**BaW6O18 (P6mm): setting the in-plane stress by biaxial strain in the (0001) plane**

Goal: find the biaxial strain in the (0001) plane at which the in-plane stress of BaW6O18 (P6mm) reaches −14.9 GPa, within 1.0 GPa. Calculations with PBEsol in VASP are used to answer this. Only -3, -1.5, +1.5 and +3 % are available as settings for the runs.

A first run is made at +1.5 % and gives 6.3 GPa. Because more stretching needs more tensile stress, a value that is too high means stepping toward −1.5 %. Result: −7.1 GPa. Drawing a straight line through the two latest results puts the target at about −3.2 %, so −3 % is used as the nearest available setting. Result: −15.0 GPa. Close enough to −14.9 GPa. Done after three runs.

The table below collects every run so far, in order of execution.

| strain (%) | in-plane stress (GPa) |
|---|---|
| 1.5 | 6.3 |
| −1.5 | −7.1 |
| −3 | −15.0 |